Finding the biaxial strain in the (0001) plane that gives WMoSe2S2 (P3m1) the wanted density

The goal is a density of 7.303 g/cm³ for WMoSe2S2 (P3m1), within 0.010 g/cm³. We vary the biaxial strain in the (0001) plane and calculate each setting with PBE+D3(BJ) in VASP. The workflow accepts only -0.75, 0, +0.75 and +1.5 % as settings, so the answer has to come from this list.

Starting at +0.75 %, we obtain 7.397 g/cm³.

The current value is too high. Physics tells us that stretching a crystal usually lowers its density. On that basis we pick +1.5 % next and get 7.308 g/cm³. With this result inside the tolerance, the search is complete.